# Which share of P replaced by Sb brings the volume per atom of NaMgP (P6_3mc) to a set value?

Which share of P replaced by Sb gives NaMgP (P6_3mc) a volume per atom of 32.305 Å³, to within 0.400 Å³? Runs with r2SCAN in the unnamed code settle the question. You can run the calculation only at 0, 25, 50, 75 and 100 %.

At 50 %, the first calculation yields 28.421 Å³. This lies too low. To learn which way the value moves, a second run at 75 % follows, giving 30.359 Å³.

The direction is right and the step too small. A run at 100 %, further on, gives 32.394 Å³. That meets the target within the tolerance. The search ends here, after three runs.